# Search over share of In replaced by Al for a target lattice parameter c in Y2Sc3In3N8 (Pmm2)

The aim is to find the share of In replaced by Al that brings the lattice parameter c of Y2Sc3In3N8 (Pmm2) to 12.792 Å, within 0.030 Å. We answer this with PBE in VASP 6.6.1. The available settings are limited to 0, 33.3, 66.7 and 100 %.

Our starting point is 100 %, with a result of 12.602 Å. Because the first run already sits at the end of the available range and its result is too low, the search continues on the one remaining side with 33.3 %, which yields 13.039 Å. A straight line through the last two runs reaches the target at about 71 %. The nearest available setting is 66.7 %, which gives 12.805 Å. The result meets the target of 12.792 Å within the tolerance, so the search stops after three runs.